We looked for the biaxial strain in the (001) plane at which the mean nearest-neighbour distance of Ca4Mg7Zn (Amm2) comes to 3.170 Å, allowing a tolerance of 0.001 Å. Each run used MACE-MPA-0 in MACE 0.3.16. Bear in mind that we can only look at -1, 0, +1 and +2 %, since those are the settings for which runs can be done here.

The first run, at +2 %, gives 3.184 Å. The value so far is too high. Since stretching a crystal usually moves its atoms apart, the next setting to try is +1 %, which gives 3.183 Å. The direction was right, but the step fell short. The next run, at 0 %, gives 3.182 Å. That moved toward the target without reaching it. Going further, to −1 %, gives 3.170 Å. The search is finished: the result lies within the tolerance, reached in four runs.